Target: volume per atom of 15.99 Å³, tolerance 0.60 Å³, among 15 crystals that contain selenium. Volume per atom is computed per candidate, using PBE in VASP.

Known mean atomic mass for each candidate:

\begin{tabular}{lrr}
\hline
candidate & structure & mean atomic mass (u) \\
\hline
Mg2CdSe3 & P-3m1 & 66.32 \\
Cd4Te3Se & Pmm2 & 113.93 \\
Pd4Se3S5 & R3 & 68.57 \\
Ba2SeS3 & P1 & 74.97 \\
Hg2Pb2Se3S & Pm & 135.57 \\
Mg3Zn2CdSe3S3 & Cm & 54.10 \\
Cd8Te3Se3S2 & Pmm2 & 98.94 \\
Na3YMgSe4 & P-43m & 55.34 \\
Sc2Sn2Te4Se & Cm & 101.86 \\
Zn8Te3Se4S & P3m1 & 78.36 \\
Sn4SeS3 & C2/m & 81.25 \\
FeSe2 & Pnnm & 71.26 \\
SeO2 & P4\_12\_12 & 36.99 \\
Zn6Se5S & C2/m & 68.27 \\
BeSe & zinc blende & 43.99 \\
\hline
\end{tabular}

Earlier results on crystals that contain selenium show a trend: where mean atomic mass is higher, volume per atom is mostly larger. Candidates are chosen with this in mind.

First candidate: Sc2Sn2Te4Se. Volume per atom: 31.24 Å³. This is too high, so a crystal with a lower mean atomic mass comes next: SeO2, whose mean atomic mass is 36.99 u. It gives 16.15 Å³. This crystal is the one the search was looking for.